The aim of this search is to identify, among 9 crystals that contain aluminium, one whose band gap equals 0.798 eV to within 0.100 eV. Each candidate was calculated individually with ABINIT at the revPBE level. The crystal structures had previously been relaxed with PBE.

The mean atomic mass of each candidate is already known and is listed below.

<table>
<tr><th>candidate</th><th>mean atomic mass (u)</th></tr>
<tr><td>GaAlAs2 (R3m)</td><td>62</td></tr>
<tr><td>Al3B5N8 (C2)</td><td>15</td></tr>
<tr><td>AlN (NiAs type)</td><td>20</td></tr>
<tr><td>GaAlP2 (R3m)</td><td>40</td></tr>
<tr><td>YAl2GaN4 (P3m1)</td><td>34</td></tr>
<tr><td>RbHf2AlS4O2 (Cmmm)</td><td>63</td></tr>
<tr><td>AlBSbP (Pmm2)</td><td>48</td></tr>
<tr><td>AlN (WC type)</td><td>20</td></tr>
<tr><td>AlP (zinc blende)</td><td>29</td></tr>
</table>

Previous results for crystals that contain aluminium show a general tendency for the band gap to be smaller when the mean atomic mass is higher, and candidates were chosen with this in mind.

The first candidate is GaAlP2, for which the band gap comes out at 1.679 eV. Being above the target, this result points to a higher mean atomic mass. GaAlAs2, with 62 u, was therefore calculated next and gives 0.745 eV. The search thus ends with this crystal, whose value agrees with the target of 0.798 eV within the tolerance.